We seek, among 11 crystals of space group P3m1, one whose Fermi velocity is 2.23 ×10⁵ m/s within 0.10 ×10⁵ m/s, calculating the Fermi velocity of one candidate at a time with PBEsol in Quantum ESPRESSO. Each candidate, with its mean atomic mass, which is already known:

```
candidate  mean atomic mass (u)
InBSbAs                      81
ZnCuO2                       40
NbSiC2                       36
AlCuO2                       31
TiVCN                        31
CrFeTeSe                     79
FeCo2Ni                      58
CuAuPd2                     118
NiCuRu                       74
NiPtRh2                     115
CuIrSbAs                    113
```

In earlier results for crystals of space group P3m1, the Fermi velocity is mostly higher where the mean atomic mass is higher. This is used to select among the candidates.

First candidate: AlCuO2, with a Fermi velocity of 1.12 ×10⁵ m/s. Since the last result is too low, the next candidate has a higher mean atomic mass: FeCo2Ni, at 58 u, giving 3.15 ×10⁵ m/s. The linear estimate for the mean atomic mass is about 46 u, and of the remaining candidates ZnCuO2 comes nearest, with 40 u. It gives 2.21 ×10⁵ m/s. The target is 2.23 ×10⁵ m/s, and this crystal meets it. Total: three runs.